# Band gap of MgSnSeS (single layer) as a function of biaxial strain in its plane

Calculations with r2SCAN in VASP are used to find the biaxial strain in its plane at which the band gap of MgSnSeS (single layer) comes to 1.84 eV, allowing a deviation of 0.01 eV. It should be understood that results can be obtained solely at 0, +0.75, +1.5 and +2.25 %.

At +2.25 %, the starting point, the result is 1.66 eV. A value that is too low at the extreme setting used first confines the search to one side. Accordingly, the next run is made at +0.75 % and gives 1.84 eV. It agrees with the target of 1.84 eV within the tolerance, which concludes the search.